Matching a target band gap within a set of crystals that contain oxygen

Among 12 crystals that contain oxygen, we look for one whose band gap comes to 3.82 eV, with a tolerance of 0.20 eV. We compute the band gap candidate by candidate, using HSE06 in VASP. Before these calculations, we relax the crystal structures with r2SCAN. We already know the mean atomic mass of all candidates, as the following table shows.

```
candidate           mean atomic mass (u)
LiAg3O2 (Pn-3m)                    60.42
MgTaVO6 (Cm)                       39.13
MgZn5Cd2O8 (Pm)                    44.00
SrO (P6_3/mmc)                     51.81
Zr3TiSe2O6 (Pm)                    47.96
SnC3O8 (C2)                        23.56
NiSnO3 (R3c)                       45.08
Mg5ZnO6 (P4/mmm)                   23.57
Sc2O3 (Pbcn)                       27.58
ZnGa2In2CuO8 (Pm)                  44.71
Mo3PbO8 (Immm)                     51.92
MgSb2O6 (P4_2/mnm)                 40.42
```

Among crystals that contain oxygen, a higher mean atomic mass mostly goes with a smaller band gap, according to earlier results. This guides which candidate I pick next.

For the first candidate, SnC3O8, we obtain 4.84 eV. With the result above the target, we turn to a higher mean atomic mass. The candidate Sc2O3 has a mean atomic mass of 27.58 u and gives 5.39 eV. Against the rule of thumb, Sc2O3 takes us further from the target. The mean atomic mass alone does not decide the outcome, and we go on. Since the last value is too high, the next candidate is MgSb2O6, with a higher mean atomic mass of 40.42 u. We obtain 3.14 eV. Drawing a straight line through the last two points, we find the target at a mean atomic mass of roughly 36.54 u. We choose MgTaVO6, whose mean atomic mass of 39.13 u lies closest, and obtain 3.88 eV. This matches 3.82 eV within the tolerance, so the search ends here after four runs.